The target is a mean nearest-neighbour distance of 2.105 Å for Sr3ZrTi2O9 (Cmmm), within 0.001 Å, and the setting to be found is the biaxial strain in the (001) plane. All runs use r2SCAN in VASP. Runs are possible at -2.25, -1.5, -0.75 and 0 % and at no other setting.

A first run at 0 % gives 2.113 Å.

So far the result is too high. It is known that stretching a crystal usually moves its atoms apart, and this points to -0.75 % as the next setting. That run gives 2.105 Å.

That result is close enough to 2.105 Å, and the search stops.